For Sr2ZrTiO6 (I4/m), the aim is to find the pressure at which the change in volume per atom comes to -1.186 %, within 0.200 %, using r2SCAN+rVV10 calculations in the unnamed code. Within this work, runs are possible at 2, 4, 6 and 8 GPa and at no other settings.

With 8 GPa as the first setting, the result is -4.147 %.

Because the opening run already used the outermost setting and came out too low, the search could move in one direction only. The next run used 4 GPa, with the result -2.183 %.

From a straight line through the last two points, about 2.0 GPa should reach the target. Running at the nearest setting, 2 GPa, gives -1.122 %.

This is within the tolerance, so the search ends here.